Task: find the pressure at which the lattice parameter c of ZnPbSeS (P4/mmm) reaches 5.68 Å, within 0.01 Å. Each run calculates the lattice parameter c with PBE in CP2K 2026.2. The available settings are 0, 2, 4 and 6 GPa. Runs at other settings are not possible.

At 2 GPa, the first calculation gives 5.81 Å.

It is known that pressure usually shortens the lattice parameters. As the value so far is too high, 4 GPa is chosen next and yields 5.74 Å.

The last two runs give a linear estimate of about 5.7 GPa, so the next run is at 6 GPa, the nearest available setting. It gives 5.69 Å.

With this result inside the tolerance, the search for 5.68 Å is complete.